At which share of Te replaced by S does the lattice parameter c of ZnCd2Te3 (C2) reach 8.927 Å, within 0.050 Å? Calculations with r2SCAN in the unnamed plane-wave code answer this. Runs can only be done at 0, 16.7, 50, 83.3 and 100 %. Nothing in between is available.

A first run at 0 % gives a value of 9.070 Å. With the first run at an extreme setting giving too high a value, there was only one way to go, and 50 % was run next, giving 8.579 Å. A straight line through the last two runs reaches the target at about 15 %. The nearest available setting is 16.7 %, which gives 8.928 Å. This lies within the tolerance, and the search ends.